Calculations with MACE-MPA-0 in MACE are used to find out which strain along [0001] under uniaxial stress brings the density of In7As2P5 (R3m) to 4.764 g/cm³, to within 0.006 g/cm³. It should be kept in mind that runs are possible only at -2.4, -1.2, 0, +1.2 and +2.4 %.

The value at 0 %, the first setting tried, is 4.779 g/cm³. At this stage the value is too high. Since stretching a crystal usually lowers its density, the search moved to +1.2 %, and the calculation there gave 4.751 g/cm³. In the end, no setting meets the tolerance. The target of 4.764 g/cm³ is bracketed by the neighbouring settings 0 % and +1.2 %, of which +1.2 % is closer, giving 4.751 g/cm³. If the result changes linearly between them, the target would be reached at about +0.6 %.